Question: at which pressure does the minimum direct gap of SnS2 (P6_3mc) reach 2.20 eV, within 0.01 eV? I answer it with HSE06+D3(BJ) calculations in VASP 6.6.1. The geometries come from an earlier relaxation with r2SCAN+D3(BJ). The settings available to me are 0, 2, 4, 6 and 8 GPa, and no others.

First run at 4 GPa: 2.25 eV. Too high, and the direction is unknown after one run. Second run at 2 GPa: 2.32 eV. From a straight line through the last two runs the target should lie at about 5.4 GPa. At 6 GPa, the closest I can use, I get 2.20 eV. Close enough to 2.20 eV. I stop the search after three runs.